The task is to pick from 14 crystals that contain hafnium one whose mean nearest-neighbour distance is 3.16 Å, to within 0.05 Å. I run PBE calculations in CP2K for one candidate after another. Known in advance is the mean atomic mass of each candidate, as follows.

\begin{tabular}{lrr}
\hline
candidate & structure & mean atomic mass (u) \\
\hline
HfTaWC3 & P3m1 & 96.6 \\
ZrHf2TiN4 & Cm & 69.0 \\
HfWC2 & P-3m1 & 96.6 \\
Hf4Al6AgAu & C2/m & 98.4 \\
HfO2 & P6\_422 & 70.2 \\
BaSrHfSnO6 & F-43m & 61.8 \\
ScHfN2 & P4/mmm & 62.9 \\
HfSiGeSnO8 & Cmm2 & 43.8 \\
HfSnPb2O6 & Amm2 & 80.8 \\
HfO2 & P4\_2/mnm & 70.2 \\
ZrHfSiGe & Pmm2 & 92.6 \\
ZrHf & WC type & 134.9 \\
SrHf7 & Pmm2 & 167.1 \\
HfSi2GeO8 & I-4m2 & 36.3 \\
\hline
\end{tabular}

Earlier results for crystals that contain hafnium show that those with a higher mean atomic mass mostly have a larger mean nearest-neighbour distance. I use this to choose the next candidate.

First I calculate Hf4Al6AgAu: 2.79 Å. To bring the value up I need a higher mean atomic mass, so I calculate ZrHf (134.9 u) and find 3.17 Å. That matches the target of 3.16 Å within the tolerance, so I stop here.